The question was which of 14 films with (11-20) faces that contain phosphorus has an ionisation energy of 4.77 eV, within 0.04 eV. We calculated the ionisation energy for one candidate at a time with PBEsol in VASP 6.6.1.

From earlier calculations we had the following values of band gap for the candidates.

| candidate | crystal structure | film | band gap (eV) |
|---|---|---|---|
| In3Sb2P(11-20) | P3m1 | 8.9 Å | 0.849 |
| In4CdP4Se(11-20) | R3m | 8.4 Å | 1.207 |
| MgGeAsP(11-20) | R3m | 8.0 Å | 0.350 |
| Al2GaIn2P5(11-20) | R3m | 4.0 Å | 1.925 |
| Cd2PCl(11-20) | P3m1 | 6.5 Å | 1.170 |
| SrCd2SbP(11-20) | – | 9 Å, P at the surface | 0.515 |
| AlInAsP(11-20) | P3m1 | 8.1 Å | 1.438 |
| InBSbP(11-20) | P3m1 | 5.8 Å | 0.195 |
| In3AsPN(11-20) | P3m1 | 4.0 Å | 1.527 |
| GaIn2As2P(11-20) | P3m1 | 6.2 Å | 0.368 |
| AlGaInP3(11-20) | P3m1 | 4.0 Å | 1.902 |
| Ga5As2P3(11-20) | R3m | 7.8 Å | 1.019 |
| In5As2P3(11-20) | R3m | 4.2 Å | 1.624 |
| Al2Ga3P4N(11-20) | R3m | 7.5 Å | 1.464 |

Earlier results had shown that, for films with (11-20) faces that contain phosphorus, the band gap and ionisation energy mostly rise together, a larger band gap going with a higher ionisation energy. This informed the choice.

The first candidate was In5As2P3(11-20), and its ionisation energy came out as 5.27 eV. The value was above the target. We moved to a smaller band gap and took Ga5As2P3(11-20) (1.019 eV), which gave 5.18 eV. Since the result was too high, we chose SrCd2SbP(11-20), with a smaller band gap (0.515 eV). Its result was 3.68 eV. A straight line through the last two results put the target at a band gap of about 0.881 eV. The nearest remaining candidate was In3Sb2P(11-20) (0.849 eV), which gave 4.77 eV. That matched the target of 4.77 eV, and no further crystals were checked.